The goal is an ionisation energy of 4.807 eV, to within 0.050 eV, among 10 films that contain antimony. Candidates are calculated one after another with PBE in GPAW 26.7.0. Table: mean nearest-neighbour distance of each candidate, from earlier calculations.

| candidate | crystal structure | film | mean nearest-neighbour distance (Å) |
|---|---|---|---|
| AlInSbAs(11-20) | R3m | 4.4 Å | 2.5544 |
| Ga5Sb4As(100) | Imm2 | 4.3 Å | 2.5684 |
| In2SbP(11-20) | R3m | 6.7 Å | 2.6383 |
| Ga5Sb2As3(010) | Cm | 8.4 Å | 2.5215 |
| GaIn2Sb2As(010) | Imm2 | 20.2 Å | 2.6613 |
| BaCd2Sb2(10-11) | P-3m1 | 3.7 Å | 2.9813 |
| NaZnSb(100) | P4/nmm | 6.7 Å | 2.8388 |
| Ga2BiSb(110) | I-42d | 8.9 Å | 2.7071 |
| B2SbP(11-20) | P3m1 | 3.5 Å | 1.9369 |
| AlGa2SbAs2(100) | I-4m2 | 6.3 Å | 2.5246 |

Earlier results for films that contain antimony show that those with a larger mean nearest-neighbour distance mostly have a lower ionisation energy. This guides the choice of candidates.

NaZnSb(100) comes first and gives 3.599 eV.

Since that is too low, B2SbP(11-20), with a smaller mean nearest-neighbour distance of 1.9369 Å, is next. Result: 5.131 eV.

The result is above the target. We move to a larger mean nearest-neighbour distance and take AlGa2SbAs2(100) (2.5246 Å), which gives 4.795 eV.

It meets the target 4.807 eV, and the search ends with this crystal.